LDA calculations in GPAW are run one candidate at a time to find which of 11 crystals of space group P-3m1 that contain sulfur has a mean nearest-neighbour distance of 2.47 Å, within 0.01 Å. Known values of mean atomic mass for all candidates are as follows.

| candidate | mean atomic mass (u) |
|---|---|
| Zr2HfS6 | 61.5 |
| TiSnS4 | 49.1 |
| Hf3Se2S4 | 91.3 |
| Zn2In2S5 | 57.9 |
| WTeS | 114.5 |
| Ga2Ge2S5 | 49.4 |
| Zn2Ga2S5 | 47.8 |
| LiTiS2 | 29.7 |
| HfTiS4 | 59.1 |
| Zn2Al2S5 | 38.3 |
| Sn3SeS2 | 83.2 |

Guiding the choice here is a trend from earlier results for crystals of space group P-3m1 that contain sulfur, in which a higher mean atomic mass mostly comes with a larger mean nearest-neighbour distance.

1. Starting with Sn3SeS2, the mean nearest-neighbour distance comes out as 2.86 Å.
2. LiTiS2 follows, as its mean atomic mass of 29.7 u is lower and the last result was too high. The result is 2.44 Å.
3. Using a straight line through the last two results, the target mean atomic mass is about 33.5 u. Among the remaining candidates Zn2Al2S5 is closest, at 38.3 u, and yields 2.39 Å.
4. Zn2Al2S5 moved the result away from the target. Mean atomic mass is evidently not the only factor, and the search continues. Since the result is too low, Zn2In2S5 is chosen for its higher mean atomic mass (57.9 u). It gives 2.49 Å.
5. The last two results, joined by a straight line, suggest a mean atomic mass near 54.0 u. Next is Ga2Ge2S5 (49.4 u), the closest remaining, with 2.48 Å.

This is within the tolerance of the target, so this crystal is the one sought.